We sought the biaxial strain in the (0001) plane at which the band gap of GaAlP2 (R3m) reaches 0.98 eV, within 0.02 eV, using PBEsol calculations in VASP. Runs are available at 0, +1.2, +2.4 and +3.6 % and at no other settings.

The first run, at 0 %, gives 1.45 eV.

Since the first run was made at an extreme setting and the value obtained was too high, the remaining settings all lie on one side. Of these, +1.2 % is the next, and it gives 1.41 eV.

This moves towards the target but does not reach it. Continuing in the same direction to +2.4 % yields 1.24 eV.

The last two values, joined by a straight line, point to about +4.2 %. Since +3.6 % is the closest available setting, it was used next and gives 0.98 eV.

With the target of 0.98 eV now matched within the tolerance, the search ends after four runs.